Finding the biaxial strain in the (001) plane that gives Cs2AgBiBr6 (Fm-3m) the wanted volume per atom

Using SCAN in VASP, we looked for the biaxial strain in the (001) plane at which the volume per atom of Cs2AgBiBr6 (Fm-3m) comes to 36.5 Å³, allowing a deviation of 0.1 Å³. Calculations are available only at -1.2, 0, +1.2 and +2.4 %, so the answer is limited to these settings.

At +2.4 %, the starting point, the result is 37.1 Å³. Given that stretching a crystal usually gives it more volume, a value that is too high points toward 0 %, and the run there gave 36.0 Å³.

From a straight line through the two latest points, the target should lie at about +1.1 %. The closest setting, +1.2 %, gives 36.5 Å³. With this the target of 36.5 Å³ is met within the tolerance, and the search is complete.